Matching a chosen effective hole mass among crystals that contain yttrium: a worked exercise

Our target is an effective hole mass of 2.4 mₑ, with a tolerance of 0.1 mₑ. The candidates are 13 crystals that contain yttrium. We compute their effective hole masses one by one with PBE in SIESTA.

Earlier calculations give the minimum direct gap of each candidate. The table below lists these values.

| candidate | minimum direct gap (eV) |
|---|---|
| Y2MgTe4 (P-6m2) | 1.0 |
| LuYAl2O6 (R32) | 5.3 |
| CsY2AsC (P4mm) | 0.4 |
| YTaO4 (I-4m2) | 3.0 |
| Y2TaBiO7 (Imma) | 2.2 |
| YGa2N3 (P3m1) | 1.3 |
| YAlInN3 (P2_1) | 2.2 |
| Y5GaN6 (P3m1) | 0.9 |
| YIn2N3 (P-3m1) | 0.7 |
| YTaO4 (P2_1/c) | 3.8 |
| YScN2 (P3m1) | 2.1 |
| YGa2N3 (Cm) | 1.1 |
| YScAl2O6 (P3m1) | 3.0 |

For crystals that contain yttrium, earlier results link the minimum direct gap to the effective hole mass. A larger minimum direct gap mostly comes with a larger effective hole mass. The search follows this trend.

Step 1: calculate Y5GaN6. The result is 0.3 mₑ. Too low. Next comes YTaO4 (P2_1/c), with a larger minimum direct gap of 3.8 eV. It yields 3.4 mₑ. Too high. Next comes Y2TaBiO7, with a smaller minimum direct gap of 2.2 eV. It yields 2.4 mₑ. The value matches the target within the tolerance. This crystal is the one sought, found after three runs.